Which biaxial strain in the (001) plane gives Rh (fcc) a volume per atom of 14.09 Å³, within 0.02 Å³? To find out, we ran GFN1-xTB calculations in tblite at several settings. The available settings for this search are -3, -2, -1 and 0 %, so the answer has to be taken from these alone.

The initial setting is 0 %, and it gives 14.24 Å³. With the value too high, the choice of the next setting follows from the fact that stretching a crystal usually gives it more volume. Accordingly, -2 % is tried next, and it yields 13.94 Å³. Drawing a straight line through the two most recent points gives roughly -1.0 % for the target. The closest setting we can use is -1 %, and it yields 14.09 Å³. Since this matches the target of 14.09 Å³ within the tolerance, no further runs are needed.